## Finding the pressure that gives BaClF (P4/nmm) its wanted volume per atom

Calculations with PET-OMat-S in UPET 0.3.1 tell us at which pressure the volume per atom of BaClF (P4/nmm) equals 23.2 Å³ within 0.1 Å³. Only the settings 0, 0.5, 1 and 2 GPa are available for a run, and the search stays within them.

A first run at 0 GPa returns 24.3 Å³. The current result is too high. Since pressure lowers the volume per atom, the next run moves to 1 GPa, which gives 23.8 Å³. A linear estimate gives about 2.20 GPa. Since 2 GPa is the nearest available setting, we run it and get 23.3 Å³. The search ends here, since the result matches 23.2 Å³ within the tolerance.